### Picking a crystal by maximum zone-centre phonon frequency without LO shift from crystals of space group P-6m2 that contain nitrogen

I look among 15 crystals of space group P-6m2 that contain nitrogen for one with a maximum zone-centre phonon frequency without LO shift of 1348 cm⁻¹, to within 30 cm⁻¹. Each candidate is calculated in turn with rVV10 in the unnamed code. I collect the mean nearest-neighbour distance of each candidate from earlier calculations in the table below.

<table>
<tr><th>candidate</th><th>mean nearest-neighbour distance (Å)</th></tr>
<tr><td>YPbI2N</td><td>2.83</td></tr>
<tr><td>CrBN2</td><td>1.67</td></tr>
<tr><td>AlN</td><td>1.82</td></tr>
<tr><td>FeBN2</td><td>1.63</td></tr>
<tr><td>Al2B2AsN3</td><td>1.91</td></tr>
<tr><td>In2PN</td><td>2.35</td></tr>
<tr><td>MnBN2</td><td>1.64</td></tr>
<tr><td>BN</td><td>1.45</td></tr>
<tr><td>InBN2</td><td>1.89</td></tr>
<tr><td>AlBPN</td><td>1.83</td></tr>
<tr><td>B2PN</td><td>1.69</td></tr>
<tr><td>RuBN2</td><td>1.75</td></tr>
<tr><td>VBN2</td><td>1.72</td></tr>
<tr><td>Al2B2SbN3</td><td>2.20</td></tr>
<tr><td>AlBN2</td><td>1.66</td></tr>
</table>

In earlier results for crystals of space group P-6m2 that contain nitrogen, mean nearest-neighbour distances and maximum zone-centre phonon frequencies without LO shift mostly move in opposite directions, a larger mean nearest-neighbour distance with a lower maximum zone-centre phonon frequency without LO shift. That guides which candidate I try. Run 1 is Al2B2SbN3, giving 663 cm⁻¹. Below target, so I go to BN, with a smaller mean nearest-neighbour distance of 1.45 Å, and get 1329 cm⁻¹. It matches 1348 cm⁻¹ within the tolerance, so this is the crystal I wanted.